## Finding a crystal with a given transverse speed of sound among crystals that contain aluminium

Calculations with WC in SIESTA were used to find, among 9 crystals that contain aluminium, one whose transverse speed of sound is 1.905 km/s, within 0.080 km/s. One candidate was calculated at a time.

Listed below is the volume per atom of each candidate, taken from earlier calculations.

| candidate | structure | volume per atom (Å³) |
|---|---|---|
| Al2AsP | R3m | 22.018 |
| Al3Ga | Cmmm | 16.437 |
| AlIn3P4 | P-43m | 24.452 |
| GaAlP2 | P-4m2 | 20.640 |
| ScAlO3 | R-3 | 10.050 |
| AlAs | zinc blende | 23.287 |
| TaNbAl2O8 | Cm | 11.861 |
| AlAgTe2 | I-42d | 30.055 |
| Al3In | Cmmm | 18.768 |

Among crystals that contain aluminium, earlier results indicate that the transverse speed of sound is mostly lower where the volume per atom is larger. This served as a guide in the search. The first candidate taken was Al3Ga, and its transverse speed of sound came out as 2.410 km/s. To bring the result down, Al3In was taken next, as its volume per atom of 18.768 Å³ is larger. It gave 1.891 km/s. With this value the target of 1.905 km/s is reached within the tolerance, and this crystal was taken as the answer after two runs.